# Finding the right share of P replaced by Sb for a chosen volume per atom in GaP (wurtzite)

The task is to find the share of P replaced by Sb at which GaP (wurtzite) has a volume per atom of 23.05 Å³, within 0.50 Å³, using PET-OMat-S calculations in UPET. The search is confined to 0, 25, 50, 87.5 and 100 %, as these are the only settings at which runs can be made.

The first run, at 0 %, gives 20.91 Å³. With the first run at a limit of the range and its value too low, the remaining candidates all lie on one side. Trying 25 % next gives 22.94 Å³. That meets the target within the tolerance, so no further runs are needed.